The aim is to find the share of Si replaced by Ge at which the lattice parameter a of HfSi2 (Cmcm) comes to 3.651 Å, within 0.002 Å, using PET-MAD-S 1.6 calculations in UPET. The accessible settings are limited to 0, 5, 12.5 and 25 %, and no intermediate values can be run.

Starting at 0 %, the result is 3.644 Å. With the first run at the end of the available range and its result too low, all remaining candidates lie on one side. 12.5 % is tried next and gives 3.663 Å. Drawing a straight line through the last two results points to about 4.6 %. At 5 %, the nearest setting available, the result is 3.651 Å. That result lies within the tolerance, so the search stops here after three runs.